To find which of 9 films that contain oxygen reaches an electron affinity of 3.273 eV within 0.060 eV, the candidates are calculated one after another with VASP at the PBE level. The geometries entering these calculations stem from an earlier relaxation with r2SCAN. The band gap of each candidate is known from earlier calculations and is listed in the following table.

\begin{tabular}{lrrr}
\hline
candidate & crystal structure & film & band gap (eV) \\
\hline
KClO3(11-20) & R3m & 5.7 Å & 5.502 \\
HfO2(001) & Pbca & 5.1 Å & 3.269 \\
ZrO2(001) & P2\_1/c & 7.8 Å & 3.856 \\
CdHClO(11-20) & P6\_3mc & 9.1 Å & 2.928 \\
Sc2O3(0001) & P-3m1 & 16.7 Å & 3.675 \\
GeO2(110) & rutile & 6.3 Å & 2.054 \\
Sr2TaGaO6(100) & I4/m & 11.1 Å & 3.259 \\
Ba2CaMoO6(110) & Fm-3m & 11.8 Å & 2.086 \\
Mg4ZnO5(100) & C2/m & 17.2 Å & 0.259 \\
\hline
\end{tabular}

Earlier results for films that contain oxygen show that those with a larger band gap mostly have a smaller electron affinity, and this trend guided the choice of candidates.

The first calculation, for GeO2(110), returns 5.971 eV. Too high a result leads next to KClO3(11-20), whose band gap of 5.502 eV is larger, and the calculation gives 1.092 eV. The linear estimate points to a band gap of about 3.961 eV, and among the crystals still available ZrO2(001), at 3.856 eV, lies closest. It gives 3.238 eV. This value matches the target of 3.273 eV within the tolerance, so this crystal is the one sought.